Using Quantum ESPRESSO at the PBE level, we search for the share of V replaced by Mo that brings the density of VCoSi (half-Heusler) to 6.136 g/cm³ within 0.070 g/cm³. Runs are available at 0, 25, 50, 75 and 100 % and at no intermediate values.

Initially, at 50 %, the value is 6.468 g/cm³. This is too high, and one run does not indicate the direction, so a second run at 0 % follows. It gives 5.763 g/cm³. A straight line through the last two runs reaches the target near 26 %. The nearest available setting, 25 %, gives 6.120 g/cm³. This value is within the tolerance, and the search stops here after three runs.

The table below collects every run reported here, ordered as carried out.

```
share replaced (%)  density (g/cm³)
50                            6.468
0                             5.763
25                            6.120
```